This section searches for the share of Al replaced by Ga that brings the longitudinal speed of sound of Al4SbAs3 (P-43m) to 4.975 km/s, within 0.030 km/s. All runs use r2SCAN in GPAW. Our runs are limited to the settings 0, 25, 50, 75 and 100 %.

At 50 %, our first run yields 5.226 km/s. The value lies above the target. Since a single run does not tell us the direction, we try 0 % next and obtain 5.696 km/s. A straight line through the last two runs reaches the target at about 77 %. The nearest available setting is 75 %, which gives 5.035 km/s. Since the last step brings us closer without reaching the target, we go on to 100 %, which gives 4.867 km/s. The search ends here without a setting that works. Between 75 % and 100 % the result crosses 4.975 km/s, but both values fall outside the tolerance. Of the two, 75 % comes closest with 5.035 km/s. A straight line between them hits the target at roughly 84 %.